Tuning the minimum direct gap of SnSe2 (CdI2 type) by strain along [11-20] under uniaxial stress

To find the strain along [11-20] under uniaxial stress at which SnSe2 (CdI2 type) has a minimum direct gap of 0.663 eV within 0.008 eV, runs at several settings are calculated with PBE+D3 in CP2K. Calculations are available only at 0, +0.5, +1 and +1.5 %.

The first run, at 0 %, gives 0.709 eV. At the first setting, which lies at the edge of the range, the value was too high. The search continues on the only side left, with +1 %, and the result is 0.609 eV. The last two runs, joined by a straight line, point to about +0.46 %. The nearest setting on offer is +0.5 %. It gives 0.659 eV. That is close enough to the target of 0.663 eV, and the search stops here.